We look for the biaxial strain in the (110) plane at which Ba3Si4 (P4_2/mnm) has a volume per atom of 29.463 Å³. A deviation of up to 0.040 Å³ is accepted. The calculations use PBEsol in Quantum ESPRESSO 7.5. We can run calculations at the following settings only: -0.75, 0, +0.75 and +1.5 %.

At 0 %, the first run gives 29.745 Å³. The last value was too high. It is known that stretching a crystal usually gives it more volume. We therefore try −0.75 %. With this setting the result is 29.490 Å³. This value is close enough to 29.463 Å³. The search ends after two runs.